## Working out the pressure needed for a given lattice parameter b in ZrTiPb2O6 (Pmm2)

The question was at which pressure the lattice parameter b of ZrTiPb2O6 (Pmm2) would reach 7.872 Å, within 0.008 Å, and we answered it with r2SCAN calculations in VASP. Only the settings 0, 5, 10 and 15 GPa are admissible for the calculations.

We opened with a run at 15 GPa. It returned 7.813 Å. At this point the value was too low. We knew that pressure usually shortens the lattice parameters, so we moved to 5 GPa, which gave 7.924 Å. We drew a straight line through the last two points, which hit the target near 9.7 GPa. We ran at 10 GPa, the closest setting we had, and got 7.868 Å. That fell inside the tolerance, and we were done after three runs.

The table below lists every run described above, in the order they were made.

```json
[
  {"pressure (GPa)": 15, "b (Å)": 7.813},
  {"pressure (GPa)": 5, "b (Å)": 7.924},
  {"pressure (GPa)": 10, "b (Å)": 7.868}
]
```